Here I try to find, out of 8 crystals that contain zinc, one whose Debye temperature is 347.61 K within 9.00 K. Each candidate is calculated separately with PBEsol in VASP. The volume per atom of each candidate is known from earlier calculations and is listed below.

```
candidate   structure  volume per atom (Å³)
Mg3ZnGe2O8       R-3m                 10.15
ZnCdHg2S4        Amm2                 23.64
Zn4TeSe3        P-43m                 23.76
MgZnCdTe3      P6_3mc                 31.83
Zn3CdO4           R3m                 12.83
MgZnCd2Te4         Cm                 32.45
ZnCdSnO4         Pmma                 12.89
ZnIn2Se3S          Cm                 25.79
```

I chose candidates with this in mind: among crystals that contain zinc, earlier results show that the Debye temperature is mostly lower where the volume per atom is larger.

Starting with MgZnCdTe3, I obtain a Debye temperature of 179.40 K.

Too low, so next comes ZnCdHg2S4 with a smaller volume per atom of 23.64 Å³, giving 206.05 K.

The result is too low. I move to a smaller volume per atom and try ZnCdSnO4 (12.89 Å³), which gives 392.30 K.

I am ending the search without a match. From the results so far and the rule that guided the search, the crystal I want should have a volume per atom between 12.89 Å³ and 23.64 Å³, but none of the untried candidates falls in that range. The closest result was that of ZnCdSnO4, at 392.30 K.